At what pressure does the mean nearest-neighbour distance of LuNiSb (half-Heusler) come to 2.6775 Å, within 0.0030 Å? To find out, we ran PBEsol calculations in CP2K at several settings. Only the settings 0, 2, 4 and 8 GPa are available for runs, so the search is limited to these.

Starting from 0 GPa, the result is 2.6921 Å. Our current value is too high. Physics points the way here: pressure usually brings the atoms closer together. Following that, we moved to 4 GPa and obtained 2.6610 Å.

A straight line through the last two runs reaches the target at about 1.9 GPa. The nearest available setting is 2 GPa, and it gives 2.6759 Å. That is close enough to the target of 2.6775 Å, and no further runs are needed.